For Ge3SnTe4 (Pmmm), we want a lattice parameter a of 4.1840 Å (within 0.0020 Å) and ask which pressure gives it. Calculations with LDA in SIESTA 5.4.2 were used to find out. The runs were limited to 0, 0.5, 1 and 2 GPa, so no other settings were available to us.

The first run, at 0 GPa, gives 4.2283 Å.

Since pressure usually shortens the lattice parameters and our value was too high, it made sense to try 0.5 GPa next. That run gave 4.2169 Å.

Drawing a straight line through the last two results puts the target near 1.94 GPa, so we ran the closest available setting, 2 GPa, and got 4.1848 Å.

That does it. 2 GPa gives 4.1848 Å, and we reached the target of 4.1840 Å in three runs.